Question: which of 11 crystals that contain selenium has a band gap of 1.6 eV, within 0.2 eV? The band gap is calculated with DD-RSH-CAM in VASP 6.6.1, one candidate at a time. The geometries come from an earlier relaxation with r2SCAN+D3(BJ).

Known beforehand: the mean atomic mass of every candidate.

| candidate | structure | mean atomic mass (u) |
|---|---|---|
| Se2C | Pnma | 57 |
| In4Se3S | P1 | 91 |
| SeCO | R3m | 36 |
| SnH20Se2C8Cl4 | P2_1/c | 15 |
| Se2C | R-3c | 57 |
| PH2SeC8F3 | P-1 | 18 |
| Se2C | Pbcn | 57 |
| Bi2Te2Se | R-3m | 150 |
| In2SeS | R3m | 85 |
| Bi4Te4SeS | P2/m | 146 |
| Bi2SeO5 | Aem2 | 72 |

The choice rests on earlier results for crystals that contain selenium. In these, the band gap mostly falls as the mean atomic mass rises.

1. For SnH20Se2C8Cl4, the first candidate, the calculation gives 5.5 eV.
2. The result is above the target. So the next pick is In2SeS, with a higher mean atomic mass of 85 u. It gives 1.5 eV.

This crystal matches the target 1.6 eV. The search stops after two runs.